From 8 films with (110) faces, a crystal with an ionisation energy of 7.334 eV, within 0.100 eV, is to be found. Candidates are calculated singly with PBEsol in VASP.

The band gap of each candidate is known from earlier calculations and is listed below.

| candidate | crystal structure | film | band gap (eV) |
|---|---|---|---|
| LiI(110) | rock salt | 6.3 Å | 3.2 |
| MgZnHF3(110) | Cmcm | 13.5 Å | 5.1 |
| Pb3SeS2(110) | I4/mmm | 6.0 Å | 1.3 |
| ScAl2InN4(110) | Imma | 8.7 Å | 1.4 |
| Mg2SeS(110) | P4/mmm | 13.3 Å | 2.2 |
| BC2N(110) | P222_1 | 5.1 Å | 1.4 |
| TiO2(110) | I4_1/amd | 12.0 Å | 2.2 |
| CdS(110) | zinc blende | 12.4 Å | 1.5 |

In choosing among the candidates, use is made of the observation that, for films with (110) faces, a larger band gap mostly goes with a higher ionisation energy.

The search starts with Pb3SeS2(110), for which 4.356 eV is obtained. The result is too low. MgZnHF3(110), whose band gap is larger at 5.1 eV, follows and gives 7.786 eV. Since the value is too high, LiI(110) is calculated next for its smaller band gap of 3.2 eV. The result is 5.486 eV. No crystal meeting the target of 7.334 eV was found. The results and the search rule place the required band gap in the interval from 3.2 eV to 5.1 eV, and this interval is not reached by any candidate not yet computed. The result closest to it was that of MgZnHF3(110), with 7.786 eV.